At what biaxial strain in the (0001) plane does the volume per atom of TlBiS2 (R-3m) come to 28.2 Å³, within 0.1 Å³? To answer this, we ran calculations with PBE in GPAW 26.7.0 at a sequence of settings. Our runs are restricted to -0.75, 0, +0.75 and +1.5 %, which means any answer must come from among these points.

The search opened with a run at 0 %, which gave 27.7 Å³. The value obtained so far was too low, and since stretching a crystal usually gives it more volume, the search moved to +1.5 %, which gave 28.2 Å³. Since this is within the tolerance, the search was complete.